Finding the biaxial strain in the (110) plane that gives BaSrHf2O6 (P4/mmm) a desired mean nearest-neighbour distance

To find out which biaxial strain in the (110) plane gives BaSrHf2O6 (P4/mmm) a mean nearest-neighbour distance of 2.213 Å, within 0.002 Å, we carry out a series of PET-OMAD-S calculations in UPET. Calculations are available only at the following settings: -1.6, -0.8, 0, +0.8 and +1.6 %.

The first run, at 0 %, gives 2.224 Å. The value so far is too high. Since stretching a crystal usually moves its atoms apart, the next setting to try is -1.6 %, which gives 2.202 Å. Following a straight line through the previous two results leads to about -0.80 %, so the next run is at -0.8 %. It gives 2.213 Å. With that, the target is met within the tolerance, and the search ends.